The share of In replaced by Ag at which the mean nearest-neighbour distance of GaInS2 (I4/mcm) comes to 2.431 Å, within 0.003 Å, is sought. Calculations were performed with r2SCAN in VASP. No settings other than 0, 25, 50, 75 and 100 % were considered in the calculations.

First, a run at 75 % is performed, giving 2.418 Å. The value is too low. Since one run does not show which way to go, a second run is made at 50 %. It gives 2.430 Å. This value lies within the tolerance, so the search was concluded after two runs.